**Cd3TeSeS (P3m1): biaxial strain in the (0001) plane required for a given mean nearest-neighbour distance**

The question was at which biaxial strain in the (0001) plane the mean nearest-neighbour distance of Cd3TeSeS (P3m1) would be 2.6476 Å, with a tolerance of 0.0020 Å. It was answered by runs with r2SCAN in VASP 6.6.1. Calculations could be carried out only at -1.5, 0, +1.5 and +3 %.

The search began at 0 %, where the calculation gave 2.6351 Å.

The result up to this point was too low. Because stretching a crystal usually moves its atoms apart, the setting was changed to +1.5 %. This gave 2.6467 Å. With this value inside the tolerance, the search was complete after two runs.